**Matching a wanted band gap among films that contain nitrogen**

Among 9 films that contain nitrogen, we look for one with a band gap of 1.007 eV, within 0.050 eV. The band gap is calculated with PBE+D3(BJ) in CP2K for one candidate after another. For each candidate, the table lists the mean nearest-neighbour distance from earlier calculations.

```
candidate           crystal structure                    film  mean nearest-neighbour distance (Å)
Sr4BrN2F(11-20)                     –  8 Å, Br at the surface                                2.503
Sr2NF(11-20)                        –   8 Å, F at the surface                                2.455
InN(11-20)                   wurtzite                   7.1 Å                                2.129
Al2GaN3(010)                     Imm2                   9.4 Å                                1.861
Al4As3N(10-10)                      –  14 Å, N at the surface                                2.254
Si3N4(0001)                    P6_3/m                   7.3 Å                                1.681
Ge3N4(0001)                    P6_3/m                   6.2 Å                                1.799
Al2GaB3P3N3(10-10)               P31m                   4.8 Å                                1.690
Sr4N2ClF(11-20)                     –  8 Å, Cl at the surface                                2.499
```

For films that contain nitrogen, earlier results suggest that mean nearest-neighbour distance and band gap mostly move in opposite directions. A candidate with a larger mean nearest-neighbour distance is therefore likely to have a smaller band gap, and we choose accordingly.

The search opens with Sr2NF(11-20). Its band gap is 0.604 eV. We fall short of the target, so the next candidate is Al4As3N(10-10), with a smaller mean nearest-neighbour distance of 2.254 Å. Its result is 0.969 eV. This value is within the tolerance, so this crystal is the one we wanted.